A search of crystals of space group Cm that contain tellurium for a specified band gap

The task was to identify which of 8 crystals of space group Cm that contain tellurium has a band gap of 0.27 eV within 0.03 eV. The band gap was computed successively for individual candidates with WC in FLEUR MaX-R8.1. Prior to these calculations, the geometries were relaxed with PBEsol. The known values of the mean atomic mass for the candidates are given in the following table.

| candidate | mean atomic mass (u) |
|---|---|
| SnPb3Te2Se2 | 144.2 |
| Ge2Bi2Te5 | 133.5 |
| Ge3TeSeS | 76.1 |
| Ge2Sb2Te5 | 114.1 |
| MnHgTe2 | 127.7 |
| Ge2TeS | 76.2 |
| MnCdTe2 | 105.6 |
| MnZnTe2 | 93.9 |

The choice of candidates was guided by earlier results for crystals of space group Cm that contain tellurium, in which a higher mean atomic mass mostly goes with a smaller band gap.

The calculation for MnZnTe2, taken first, gives 0.79 eV. Since the result is too high, Ge2Bi2Te5, whose mean atomic mass is higher at 133.5 u, was calculated next, giving 0.24 eV. With the tolerance met, this crystal is identified as the one sought.